## Which crystal fits? A target minimum direct gap among crystals that contain phosphorus

Which of 11 crystals that contain phosphorus has a minimum direct gap of 2.172 eV, within 0.060 eV? We calculate the minimum direct gap for one candidate at a time. Each run uses DD-r2SCANH in VASP. The structures used here come from an earlier relaxation with r2SCAN.

For all candidates, the mean atomic mass is known in advance. It is listed below.

\begin{tabular}{lr}
\hline
candidate & mean atomic mass (u) \\
\hline
LiZnP (half-Heusler) & 34.43 \\
GaInP2 (P-4m2) & 61.62 \\
CsBe4P3 (P4/mmm) & 32.74 \\
GaP (zinc blende) & 50.35 \\
CsMg4P3 (P4/mmm) & 40.38 \\
AlIn4As2P3 (R3m) & 72.90 \\
AlGaInP3 (Imm2) & 50.74 \\
Al2InP3 (I-4m2) & 43.62 \\
CsCd4P3 (P4/mmm) & 84.43 \\
AlGa2InP4 (P-42m) & 50.64 \\
Al2In3P5 (R3m) & 55.33 \\
\hline
\end{tabular}

For crystals that contain phosphorus, earlier results link two properties. A higher mean atomic mass mostly comes with a smaller minimum direct gap. We pick candidates with this in mind.

We start with AlIn4As2P3. The result is 1.304 eV.

We are below the target. Next is AlGa2InP4, with a lower mean atomic mass of 50.64 u. Its result is 2.270 eV.

A straight line through the last two results puts the target at a mean atomic mass of about 52.90 u. Of the remaining candidates, AlGaInP3 comes nearest, with 50.74 u. It gives 2.464 eV.

Against the rule of thumb, AlGaInP3 moved the result away from the target. So the mean atomic mass does not explain everything. The search continues. We are above the target. Next is GaInP2, with a higher mean atomic mass of 61.62 u. Its result is 1.812 eV.

Draw a straight line through the last two points. It meets the target at a mean atomic mass of about 55.61 u. We take Al2In3P5, with 55.33 u, which gives 2.204 eV.

This is the crystal we were looking for. The search stops here.